At what pressure does the lattice parameter c of Zr2NO (R-3m) reach 15.8491 Å, within 0.0100 Å? We answer this with SevenNet-l3i5 calculations in SevenNet 0.13.0. Calculations can only be run at the following settings: 0, 2.5, 5, 7.5 and 10 GPa.

Starting at 0 GPa, we obtain 16.0334 Å. Because pressure usually shortens the lattice parameters, a result that is too high calls for a move towards 2.5 GPa. That run gives 15.9713 Å.

Drawing a straight line through the last two results suggests about 7.4 GPa. The nearest setting we can use is 7.5 GPa, giving 15.8537 Å. That falls within the tolerance, which ends the search after three runs.